This page records a search among 11 crystals that contain zirconium for a maximum zone-centre phonon frequency without LO shift of 351.5 cm⁻¹, within 20.0 cm⁻¹. Each candidate is calculated in turn with MACE-MPA-0 in MACE 0.3.16. From earlier calculations, the following values of volume per atom are available for the candidates:

| candidate | structure | volume per atom (Å³) |
|---|---|---|
| Zr2HfTiSi4 | Pmm2 | 17.19 |
| CaZrTiPbO6 | F-43m | 13.36 |
| Zr2SiGeTe8 | Pmmm | 31.38 |
| Lu2ZrCoO6 | Fm-3m | 12.00 |
| ZrW5N6 | C2/m | 10.99 |
| Zr2TiNiSi4 | Pm | 15.42 |
| ZrTaSi2 | Pmc2_1 | 16.46 |
| La2ZrPbO6 | P4/mmm | 15.73 |
| ZrTi3Se8 | Cmmm | 24.41 |
| ZrHf2GeSe8 | R3m | 22.13 |
| Ca3ZrHfO7 | I4mm | 14.40 |

The candidates were chosen with the help of a trend seen in earlier results for crystals that contain zirconium: where the volume per atom is larger, the maximum zone-centre phonon frequency without LO shift is mostly lower.

A first calculation for Zr2SiGeTe8 yields 204.2 cm⁻¹.

With the result below the target, ZrTi3Se8 is calculated next, as its volume per atom of 24.41 Å³ is smaller. This yields 240.9 cm⁻¹.

Too low a value is found, so the search moves to a smaller volume per atom. For Zr2HfTiSi4, with 17.19 Å³, 351.6 cm⁻¹ is obtained.

Since the result lies within the tolerance of the target, the search among the crystals is ended here, after three runs.